The aim is to find, among 9 crystals that contain sulfur, one with a band gap of 1.189 eV, within 0.070 eV. Candidates are calculated one after the other with evGW0@PBEsol in VASP. The crystal structures were relaxed beforehand with HSE06+D3. The candidates and their known mean atomic masses:

| candidate | mean atomic mass (u) |
|---|---|
| H2C4SN (P2_1/c) | 12 |
| In8SeS7 (R3m) | 76 |
| InS (R-3m) | 73 |
| Ga8Se5S3 (P3m1) | 66 |
| H5C9SClO (P-1) | 12 |
| SbS2 (C2/m) | 62 |
| In8Se7S (R3m) | 94 |
| HfS2 (CdI2 type) | 81 |
| In8Se5S3 (Cm) | 88 |

Among crystals that contain sulfur, a higher mean atomic mass has mostly gone with a smaller band gap in earlier results. The search uses this as a guide.

The calculation for In8SeS7 comes first and yields 1.669 eV. Since the value is above the target, the search moves to a higher mean atomic mass. In8Se7S, at 94 u, yields 1.194 eV. This crystal is the one sought, and the search stops after two runs.